Calculations with VASP 6.6.1, using PBE, are employed to determine the biaxial strain in the (001) plane at which the mean nearest-neighbour distance of Al3Co2CuRu2 (P2/m) equals 2.534 Å to within 0.002 Å. Calculations are, however, available only at -1.5, 0, +1.5 and +3 %, so the answer must be drawn from these settings alone.

We begin at 0 %, which gives 2.513 Å. +1.5 % is the setting taken next. The reasoning is straightforward: the value is at present too low, and stretching a crystal usually moves its atoms apart. At +1.5 % the calculation gives 2.523 Å. A linear estimate from the last two points places the target near +3.1 %, so the next run is at +3 %, the closest setting available. It gives 2.535 Å. The result lies within the tolerance, so no further runs are needed.